**Searching among crystals that contain hydrogen for a wanted volume per atom**

Our question: among 13 crystals that contain hydrogen, which one has a volume per atom of 10.9 Å³, to within 0.4 Å³? Each candidate is calculated separately with r2SCAN+rVV10 in the unnamed plane-wave code. For every candidate, the mean atomic mass is already known. The table lists it.

```
candidate   structure  mean atomic mass (u)
LaHO             Fddd                 51.97
PH2C8OF3          P-1                 13.47
YHO              Fddd                 35.30
CaH2         fluorite                 14.03
CrH2O2         Cmc2_1                 17.20
H8C16O3    P2_12_12_1                  9.19
NiH2O2          P-3m1                 18.54
H8C16S3    P2_12_12_1                 10.98
SnHCl2         P2_1/c                 47.65
Ag2HN             R3m                 57.69
H12C11S           P-1                  7.34
H5C5SN3           P-1                  9.94
K2HN              R3m                 23.30
```

Among crystals that contain hydrogen, earlier results show that the volume per atom is mostly larger when the mean atomic mass is higher. This guides our choice of candidate. We start with K2HN. The calculation gives 20.1 Å³. Too high. The next candidate should have a lower mean atomic mass, so we take H12C11S, at 7.34 u, and get 9.0 Å³. From a linear estimate through the last two points, the target lay near a mean atomic mass of 10.07 u. The nearest candidate left was H5C5SN3, with 9.94 u. Its result was 10.3 Å³. Too low. The next candidate should have a higher mean atomic mass, so we take H8C16S3, at 10.98 u, and get 11.0 Å³. We are now close enough to the target of 10.9 Å³, and this crystal is the one we wanted.